**Search over biaxial strain in the (11-20) plane for the target volume per atom of LiAlO2 (R-3m)**

The aim here is to find the biaxial strain in the (11-20) plane at which LiAlO2 (R-3m) has a volume per atom of 8.435 Å³, to within 0.020 Å³. The runs were done with MACE-MPA-0 in MACE. Calculations are available only at the following settings: -0.8, 0, +0.8 and +1.6 %.

At 0 %, the starting point, the result is 8.320 Å³. The value so far is too low. Since stretching a crystal usually gives it more volume, the next setting to try is +1.6 %, which gives 8.545 Å³. A straight line through the last two runs reaches the target at about +0.82 %. The nearest available setting is +0.8 %, which gives 8.432 Å³. This is within the tolerance of the target, so the search stops here after three runs.